We ask at which biaxial strain in the (001) plane the volume per atom of NbAlO4 (Imm2) reaches 16.694 Å³ within 0.010 Å³, and answer this with PET-MAD-S 1.6 calculations in UPET 0.3.1. We compute this quantity only at 0, +1, +2 and +3 %.

The first run, at 0 %, gives 16.599 Å³. So far the value is too low. The known trend that stretching a crystal usually gives it more volume points toward +1 %, and the run there produces 16.658 Å³. The straight line through the two most recent points crosses the target at roughly +1.6 %. Running at +2 %, as close as the settings allow, gives 16.715 Å³. Neither +1 % nor +2 % yields a result within the tolerance, although the target of 16.694 Å³ lies between them. We report +2 % as the closest, with 16.715 Å³, and a straight line through both results meets the target at about +1.6 %.

The complete set of runs, in the order we ran them, is as follows.

| strain (%) | volume per atom (Å³) |
|---|---|
| 0 | 16.599 |
| 1 | 16.658 |
| 2 | 16.715 |